The question here is at which pressure the volume per atom of Ga3Se3N (P-62m) reaches 25.26 Å³, within 0.30 Å³. We answer it with PBE+D3(BJ) calculations in VASP. Runs can be done at 0, 1.5, 3 and 4.5 GPa, but not at any setting in between or beyond.

The first run, at 0 GPa, gives 27.96 Å³. Physics helps here: pressure lowers the volume per atom. As the current value is too high, we move to 3 GPa. The result is 23.46 Å³. A straight line through the last two runs reaches the target at about 1.8 GPa. The nearest available setting is 1.5 GPa, which gives 25.09 Å³. That is close enough to the target of 25.26 Å³, so the search ends after three runs.